Search for the biaxial strain in the (100) plane that brings the volume per atom of Ba2TiSnO6 (P4/mmm) to 13.42 Å³, within 0.03 Å³, using rigid-ion Morse calculations in LAMMPS. Possible settings for the runs: -1, 0, +1 and +2 % only.

The first calculation, at +1 %, comes out at 13.60 Å³. −1 % next, because the value is too high and stretching a crystal usually gives it more volume. Result: 13.23 Å³.

Drawing a straight line through the last two points puts the target near 0.0 %. The closest setting on offer is 0 %. Result: 13.42 Å³. This is close enough to 13.42 Å³, so the search ends here, after three runs.